## Setting the Fermi velocity of SiGe2Pb (P3m1) by variation of pressure

Calculations with PBE, performed in VASP, were used to establish at which pressure the Fermi velocity of SiGe2Pb (P3m1) came to 4.787 ×10⁵ m/s within a tolerance of 0.020 ×10⁵ m/s. Only the settings 0, 1.5, 3, 4.5 and 6 GPa were accessible to the calculations.

Starting at 0 GPa, the calculation gave a value of 4.330 ×10⁵ m/s. Since the first run already lay at an end of the range and fell below the target, the remaining choices lay on a single side. The search moved to 1.5 GPa, where the result was 4.476 ×10⁵ m/s. A linear estimate put the target at approximately 4.7 GPa. The closest setting that could be used was 4.5 GPa, where the result was 4.691 ×10⁵ m/s. Drawing a straight line through the two most recent results gave an estimate of about 5.8 GPa. At 6 GPa, the nearest setting available, the value was 4.773 ×10⁵ m/s. As this was within the tolerance, the search stopped at that point.